Here I looked for the biaxial strain in the (001) plane that gives CeZrNi4 (F-43m) a volume per atom of 13.884 Å³, allowing a deviation of 0.020 Å³. All runs used PBEsol in VASP. Keep in mind that we can only run the calculations at -3, -2, -1 and 0 %, so the answer has to be one of those settings.

Starting at 0 %, the value is 14.130 Å³. The current result is too high, and stretching a crystal usually gives it more volume. Putting those two together, the next setting to try was -2 %. It gave 13.878 Å³. This result is within the tolerance, which ends the search. By interpolation between the runs, the setting for exactly 13.884 Å³ is about -1.95 %.